**Selecting a crystal from crystals with the wurtzite structure by its maximum zone-centre phonon frequency without LO shift**

The task is to identify, among 11 crystals with the wurtzite structure, a crystal whose maximum zone-centre phonon frequency without LO shift equals 254 cm⁻¹ within 20 cm⁻¹. Calculations are performed with PBEsol in the unnamed code for one candidate at a time.

The table below gives, for each candidate, the volume per atom obtained in earlier calculations.

```json
[
  {"candidate": "CdSe", "volume per atom (Å³)": 28.13},
  {"candidate": "MgS", "volume per atom (Å³)": 22.55},
  {"candidate": "AcN", "volume per atom (Å³)": 24.24},
  {"candidate": "InN", "volume per atom (Å³)": 15.48},
  {"candidate": "ZnO", "volume per atom (Å³)": 11.78},
  {"candidate": "HgS", "volume per atom (Å³)": 25.37},
  {"candidate": "GaN", "volume per atom (Å³)": 11.37},
  {"candidate": "BN", "volume per atom (Å³)": 5.88},
  {"candidate": "AlN", "volume per atom (Å³)": 10.46},
  {"candidate": "CuO", "volume per atom (Å³)": 10.96},
  {"candidate": "GaP", "volume per atom (Å³)": 20.10}
]
```

In earlier results for crystals with the wurtzite structure, those with a larger volume per atom have mostly shown a lower maximum zone-centre phonon frequency without LO shift, and the selection of candidates relies on this. For GaP, with which the search opens, the result is 366 cm⁻¹. This is too high, so the next candidate should have a larger volume per atom. We choose MgS, whose volume per atom is 22.55 Å³, and obtain 337 cm⁻¹. To bring the value down toward the target, a crystal with a larger volume per atom is chosen next: HgS, at 25.37 Å³, which gives 284 cm⁻¹. By a straight line through the last two results, the target lies near a volume per atom of 26.97 Å³. CdSe comes closest among the rest (28.13 Å³) and gives 184 cm⁻¹. In total, four runs were carried out, and the search ends without locating the wanted crystal. From the trend in the results and the guiding rule, its volume per atom ought to lie between 25.37 Å³ and 28.13 Å³, but the remaining candidates all fall outside this window. The nearest value found belongs to HgS and amounts to 284 cm⁻¹.